Finding the biaxial strain in the (100) plane that gives TaMo (Cmmm) a chosen maximum zone-centre phonon frequency without LO shift

I want to find the biaxial strain in the (100) plane at which TaMo (Cmmm) has a maximum zone-centre phonon frequency without LO shift of 215.3 cm⁻¹, within 0.7 cm⁻¹. For this I use EAM in LAMMPS. I can only run the calculation at 0, +0.75, +1.5 and +2.25 %, so I will restrict the search to these settings.

At 0 % I obtain 224.1 cm⁻¹. My first run used a setting at one end of the range, and the value came out too high. That leaves settings on one side only, so I try +0.75 % next, which gives 220.2 cm⁻¹. Drawing a straight line through the last two results, I expect the target near +1.69 %. I take the closest available setting, +1.5 %, and get 215.7 cm⁻¹. This is close enough to the target of 215.3 cm⁻¹, and the search ends after three runs.